Goal: find, among 10 crystals that contain magnesium, a crystal with a minimum direct gap of 2.623 eV, within 0.100 eV. We run vdW-DF2 in SIESTA 5.4.2 on one candidate at a time. The atomic positions and cells were relaxed with PBEsol first. For guidance, this is the known mean atomic mass of each candidate:

| candidate | mean atomic mass (u) |
|---|---|
| MgSnO2 (P3m1) | 43.8 |
| MgZnSi2N4 (Pc) | 25.2 |
| Mg3HgTe3S (Pmm2) | 86.0 |
| MgZnO2 (P3m1) | 30.4 |
| CaMgO2 (P3m1) | 24.1 |
| MgGeO3 (C2/c) | 29.0 |
| Mg5ZnO6 (C2/m) | 23.6 |
| MgZn4CdO6 (Cm) | 41.2 |
| MgSnO3 (Pca2_1) | 38.2 |
| MgCd5Te3Se3 (P3m1) | 100.5 |

Earlier results for crystals that contain magnesium show that those with a higher mean atomic mass mostly have a smaller minimum direct gap. We can use that to guide the choice.

Our first calculation is for MgZn4CdO6, and it gives 1.096 eV. Since the result is below the target, we pick Mg5ZnO6 with its lower mean atomic mass of 23.6 u. That gives 4.192 eV. The linear estimate from the last two results says mean atomic mass should be about 32.5 u. We take MgZnO2, with 30.4 u, the closest left, and get 1.954 eV. From a straight line through the last two results, the target sits at about 28.4 u in mean atomic mass. Nearest of the remaining candidates is MgGeO3 (29.0 u), which gives 2.667 eV. This one meets the target of 2.623 eV within the tolerance, which makes it the crystal we were after.